## Required biaxial strain in the (110) plane for a given mean nearest-neighbour distance of Sn (diamond)

The question is at which biaxial strain in the (110) plane the mean nearest-neighbour distance of Sn (diamond) reaches 2.824 Å, within 0.001 Å. I answer it with PBEsol calculations in the unnamed code. I can run the calculation at -1, -0.5, 0, +0.5 and +1 % and at no other setting.

At 0 % the result is 2.832 Å. It is known that stretching a crystal usually moves its atoms apart. The value I have is too high, so I stepped to -0.5 % on the appropriate side and obtained 2.824 Å. That is within tolerance, so I stopped there.